At which biaxial strain in the (0001) plane does the volume per atom of Ta4AlC3 (P6_3/mmc) come to 12.763 Å³, within 0.020 Å³? I answered this with calculations using CHGNet 0.3.0 in the chgnet package. Only -2.4, -1.2, 0, +1.2 and +2.4 % can be used as settings.

A first run at 0 % results in 12.848 Å³.

The value so far is too high. Since stretching a crystal usually gives it more volume, I moved to -1.2 %, which gave 12.750 Å³.

That is close enough to the target of 12.763 Å³, and no further runs were needed.

An interpolation between the runs places exactly 12.763 Å³ at about -1.04 %.